Search log for HfTiCd2O6 (R3): which biaxial strain in the (0001) plane gives a minimum direct gap of 2.35 eV, with a tolerance of 0.02 eV? Each point is a PBEsol calculation in Quantum ESPRESSO 7.5. Of all possible settings, only -1, 0, +1 and +2 % can be used in a run.

At 0 %, the first calculation returns 2.44 eV.
The value lies above the target. Since one run cannot tell which direction helps, a second is made at +2 %, with 2.22 eV.
From the last two runs, a linear estimate gives roughly +0.8 %. The closest setting that can be run is +1 %, and it yields 2.34 eV.
Close enough to 2.35 eV. Done after three runs.